Our goal is an electron affinity of 1.33 eV, within 0.07 eV, and the candidates are 12 films that contain selenium. Each is calculated separately with PBE using CP2K. The structures used here were not relaxed with the same method but had been relaxed beforehand with LDA.

Before the search begins, it helps to recall the band gap of each candidate, which earlier calculations have already provided. These values are given in the following table.

```
candidate        crystal structure    film  band gap (eV)
Sc2SeS2(100)                 I-4m2   7.5 Å            0.4
ZnSe(110)              zinc blende   9.8 Å            1.9
GaCuSe2(110)                 I-42d   7.8 Å            1.2
Pt3Se4S2(010)                   Cm   3.7 Å            0.2
Pb2TeSe(11-20)                R-3m   8.8 Å            0.8
TlSe(101)                   I4/mcm   7.8 Å            0.5
PdPtSe2S2(010)              P2_1/c   5.6 Å            0.3
ZnCdTeSe(11-20)                R3m   8.4 Å            1.6
Sb4Te3Se3(010)                  Cm   4.1 Å            1.2
Zn5Se2S3(11-20)                R3m   7.6 Å            2.5
K2Se(111)             antifluorite   4.3 Å            2.0
Bi2SeO2(101)                I4/mmm  11.0 Å            1.4
```

The choice of candidates is guided by what earlier results show for films that contain selenium, namely that those with a larger band gap mostly have a smaller electron affinity. The first candidate is PdPtSe2S2(010), and its electron affinity comes out as 4.86 eV. Being above the target, the result points toward a larger band gap, so we calculate K2Se(111) (2.0 eV) and find 1.31 eV. With that, the search is over, since this crystal matches the target within the tolerance after two runs.